I need the share of Cl replaced by Br at which LiCl (rock salt) has a mean nearest-neighbour distance of 2.532 Å, with a tolerance of 0.009 Å. To find it I ran PBEsol calculations in the unnamed code at several settings. Runs are available only at 0, 25, 50, 75 and 100 %.

A first calculation at 50 % yields 2.621 Å. The value is above the target. With only one point I cannot tell which way to move, so I ran a second calculation at 75 %, which gives 2.667 Å. A linear estimate from the last two points puts the target near 2 %. I ran the closest setting, 0 %, and got 2.532 Å. That is within tolerance, so I stopped there.